## Searching crystals that contain phosphorus for a target minimum direct gap

This section identifies which of 10 crystals that contain phosphorus has a minimum direct gap of 2.561 eV, within 0.090 eV. We calculated candidates one by one with r2SCAN in VASP. The table below lists the mean nearest-neighbour distance of each candidate from earlier calculations.

```
candidate          mean nearest-neighbour distance (Å)
Ga2In2As3P (R3m)                                 2.493
Y2BeP2S (P-6m2)                                  2.390
Ga3As2P (P3m1)                                   2.405
In7As6P (R3m)                                    2.625
In6AsP5 (C222)                                   2.564
Ba2AuP (Heusler)                                 3.411
Ba3AlPO7 (P6_3mc)                                1.851
AlIn7P8 (P-42m)                                  2.499
Ca3P4 (Fdd2)                                     2.509
KInP2S7 (C2)                                     2.202
```

The choice of candidates followed a trend from earlier results for crystals that contain phosphorus. In these, the minimum direct gap mostly falls as the mean nearest-neighbour distance rises. The first calculation, for Ca3P4, gives 1.321 eV. The result falls short of the target. Ba3AlPO7, with its smaller mean nearest-neighbour distance of 1.851 Å, gives 3.809 eV. A linear estimate places the target near a mean nearest-neighbour distance of 2.181 Å. The closest remaining candidate is KInP2S7, with 2.202 Å, which gives 2.538 eV. This is the crystal that was sought.